This section asks what pressure brings the lattice parameter a of IrMoSiGe (Pmm2) to 3.029 Å. A tolerance of 0.002 Å applies, and the calculations use PBE in VASP 6.6.1. No settings other than 0, 3, 6 and 9 GPa can be run.

The search begins at 0 GPa, which yields 3.056 Å. The value so far is too high. It is known that pressure usually shortens the lattice parameters. The next run therefore uses 3 GPa, which gives 3.042 Å. Fitting a straight line through the last two runs suggests about 5.8 GPa. At 6 GPa, the nearest available setting, the value is 3.029 Å. The target of 3.029 Å is thus met within the tolerance. The search ends after three runs.

All runs discussed so far are collected in the following table, in the order of their execution.

```
pressure (GPa),a (Å)
0,3.056
3,3.042
6,3.029
```